To find the biaxial strain in the (0001) plane at which CoRh (WC type) has a Fermi velocity of 3.425 ×10⁵ m/s (within 0.006 ×10⁵ m/s), I ran a series of LDA calculations with PySCF. The crystal structures were relaxed beforehand with PBEsol. Only 0, +1, +2 and +3 % are available as settings for the runs.

At 0 %, the first result is 3.508 ×10⁵ m/s. The first run used the setting at the very end of the range, and its result was too high, so the search continued with the settings on the only side left, beginning with +1 %. It gave 3.473 ×10⁵ m/s.

A linear estimate from the last two results points to roughly +2.4 %. Running at +2 %, the nearest setting to that, gives 3.429 ×10⁵ m/s. The result is within the tolerance, which ends the search after three runs.